**Target formation energy within crystals that contain strontium**

This entry searches 14 crystals that contain strontium for a formation energy of -1.8322 eV/atom. A deviation of 0.1000 eV/atom is accepted. Each candidate is calculated in turn with PBEsol in VASP.

The table below lists one value per candidate. That value is the mean nearest-neighbour distance, taken from earlier calculations.

```
candidate                  mean nearest-neighbour distance (Å)
BaSrScTaO6 (P4_2/mmc)                                   2.1745
SrEuTl4 (P-6m2)                                         3.1267
Sr3HfTiO7 (I4mm)                                        2.1230
Sr3LaTaAl3O12 (Amm2)                                    2.0435
SrHfSb2Te2 (P4mm)                                       3.0439
SrCa3Nb2O9 (P-3m1)                                      2.0776
BaSrCdAs2 (P3m1)                                        2.9800
SrTiGaIr (F-43m)                                        2.8375
BaSr2Zr3O9 (P4/mmm)                                     2.2393
Sr2HgBi2 (Ibam)                                         3.1035
Sr2Li2AlSn (P6_3mc)                                     3.0735
SrTa2Ag2Te7 (I4/mmm)                                    2.8199
SrZrO3 (cubic perovskite)                               2.2380
Sr6BiAsN2 (Fm-3m)                                       2.7711
```

For crystals that contain strontium, the mean nearest-neighbour distance and the formation energy tend to rise together. A larger mean nearest-neighbour distance usually means a higher formation energy. The search uses this pattern. Candidate one is SrTa2Ag2Te7. The calculated value is -0.1651 eV/atom. The target is lower. Hence BaSr2Zr3O9 is tried, whose mean nearest-neighbour distance is smaller at 2.2393 Å. Its value is -3.3828 eV/atom. The value is too low. The search moves to a larger mean nearest-neighbour distance. For Sr6BiAsN2, with 2.7711 Å, the result is -0.9381 eV/atom. The search ends without a match. The results so far and the rule that guided the search place the wanted mean nearest-neighbour distance between 2.2393 Å and 2.7711 Å. No untried candidate has a mean nearest-neighbour distance in that range. The closest result was that of Sr6BiAsN2, at -0.9381 eV/atom.